The task is to determine the biaxial strain in the (001) plane that brings the band gap of InP (zinc blende) to 0.491 eV, allowing a deviation of 0.005 eV. Each run is a PBE calculation in GPAW 26.7.0. Consider only -2, -1, 0, +1 and +2 %, since runs at any other setting are not possible here.

A first calculation at +1 % gives 0.361 eV. This is too low. One run does not show which direction raises the value, so a second run is made at +2 %. It gives 0.252 eV. A linear estimate based on the last two runs gives about -0.2 %. At 0 %, the nearest available setting, the result is 0.474 eV.

Right direction, too small a step. At -2 % the calculation gives 0.505 eV. Drawing a straight line through the last two results puts the target near -1.1 %. The closest setting available is -1 %. It gives 0.492 eV. The result is within the tolerance of the target value, so no further run is needed. The search took five runs.